The aim was to find, among 14 crystals of space group P-6m2, one whose formation energy is -1.8370 eV/atom to within 0.0600 eV/atom, calculating candidates one after another with SevenNet-0+D3(BJ) in SevenNet. From earlier calculations, the candidates have the following values of mean nearest-neighbour distance.

```
candidate   mean nearest-neighbour distance (Å)
GaInBi2O6                                 2.107
RbCdCO3F                                  1.801
AlGaIn2S6                                 2.431
RbCdHCO3                                  1.694
Mo2TeSe3                                  2.569
WMoS4                                     2.406
GaInTe2                                   2.689
Ga2TeSe                                   2.501
GaInS2                                    2.444
Ga2CuAgO4                                 1.966
Y2GaInO6                                  2.075
GaInSe2                                   2.559
AlGaIn2Se6                                2.567
SnSiO4                                    1.691
```

Earlier results for crystals of space group P-6m2 show that those with a larger mean nearest-neighbour distance mostly have a higher formation energy, which guides the choice among these candidates. We started with SnSiO4, which gives -2.0242 eV/atom. The value is below the target, and the next candidate therefore has a larger mean nearest-neighbour distance. For RbCdCO3F, with 1.801 Å, the result is -1.8014 eV/atom. The target, -1.8370 eV/atom, is thus matched within the tolerance, and the search ends with this crystal after two runs.